**Finding the thickness of a film with (001) faces that gives ZrC (rock salt) a target work function**

For ZrC (rock salt), the thickness of a film with (001) faces is varied until the work function comes to 4.09 eV within 0.05 eV. Runs use VASP 6.6.1 with PBE. Runs are possible only at 4.7, 7.1, 9.4 and 11.8 Å.

Starting at 7.1 Å, the result is 3.80 eV.

This is too low, and one run does not show which way to go, so a second run is made at 4.7 Å. It gives 3.12 eV.

Wrong direction. Switching to the other side, the run at 11.8 Å gives 4.08 eV.

Result at 11.8 Å: 4.08 eV. This meets the target, and the search ends after three runs.

The table below lists all runs described above, in the order in which they were made.

```
thickness (Å)  work function (eV)
7.1                          3.80
4.7                          3.12
11.8                         4.08
```